The search covers 12 crystals that contain tantalum. The goal is a longitudinal speed of sound of 5.11 km/s within 0.09 km/s, calculated for each candidate in turn with SevenNet-l3i5 in SevenNet 0.13.0. Previous calculations supply the volume per atom of all candidates, listed below.

| candidate | structure | volume per atom (Å³) |
|---|---|---|
| HfTaNbC3 | I4mm | 11.76 |
| LaYTa2O8 | C2 | 13.35 |
| Rb3KTa4O12 | Cm | 17.05 |
| ScZrTaO6 | P4_2nm | 12.54 |
| Ta2Nb4HgSn | Pm | 18.91 |
| Ta6FeNi | Pm-3 | 16.78 |
| Ta3VC4 | Cmmm | 10.80 |
| Cs2TaNbO6 | Pmm2 | 18.84 |
| TaAl2Cu | P4/mmm | 14.85 |
| HfTaSiC | R3m | 14.80 |
| LaScTa2O8 | Cm | 13.91 |
| TiTa2Nb2N5 | C2/m | 10.69 |

Earlier results for crystals that contain tantalum show that a larger volume per atom mostly goes with a lower longitudinal speed of sound. We use this to choose the next candidate.

For Ta2Nb4HgSn, the first candidate, you obtain 4.41 km/s.

Since the value falls short of the target, Ta6FeNi comes next, with a smaller volume per atom of 16.78 Å³. It gives 4.51 km/s.

The result lies below the target. You move to a smaller volume per atom and pick TaAl2Cu (14.85 Å³), which yields 5.08 km/s.

With 5.08 km/s, TaAl2Cu is close enough to 5.11 km/s, and you stop after three runs.